We seek the biaxial strain in the (0001) plane that brings the electronic permittivity of TiSiC2 (P3m1) to 12.619. The tolerance is 0.003. Calculations use PBE in VASP. Calculations are available only at 0, +1.2, +2.4 and +3.6 %.

At 0 %, the result is 12.772.

The search began at an end of the available settings. That result exceeds the target. The next candidate is +2.4 %, on the only side left. It yields 12.625.

This moves toward the target but falls short. At +3.6 %, further on, the result is 12.618.

It matches the target of 12.619 within the tolerance. No further runs are needed.

Interpolated, the setting for exactly 12.619 is about +3.43 %.